The task is to find the pressure that puts the minimum direct gap of Al2GaBN4 (Pm) at 3.275 eV, with a tolerance of 0.020 eV. We calculate with PBE, using ABINIT 10.8.3. The available settings are 0, 3, 6 and 12 GPa. There are no runs at any other setting.

The first calculation, at 12 GPa, yields 3.579 eV. Too high at an extreme setting means the search can only move one way. The next run uses 3 GPa and returns 3.316 eV. The last step helped but fell short, so 0 GPa next. It gives 3.216 eV. The results for 0 GPa and 3 GPa, two neighbouring settings, lie on either side of 3.275 eV. Neither is within the tolerance. Closest is 3 GPa, at 3.316 eV. Joining the two results with a straight line, the target is reached at about 1.8 GPa.